The pressure at which Ni3PtSi2Ge2 (Pm) attains a density of 8.54 g/cm³, within 0.02 g/cm³, is sought through calculations with PBE in SIESTA. The computed data cover only the settings 0, 1.5, 3 and 6 GPa.

At 6 GPa the result is 8.86 g/cm³.

The value so far is too high. Since pressure raises the density, the next run uses 3 GPa, which gives 8.71 g/cm³.

A linear estimate places the target at about -0.4 GPa. The run at the nearest setting, 0 GPa, yields 8.55 g/cm³.

The result matches the target of 8.54 g/cm³ within the tolerance, so the search ends after three runs.

The runs are tabulated below in order of execution.

\begin{tabular}{lr}
\hline
pressure (GPa) & density (g/cm³) \\
\hline
6 & 8.86 \\
3 & 8.71 \\
0 & 8.55 \\
\hline
\end{tabular}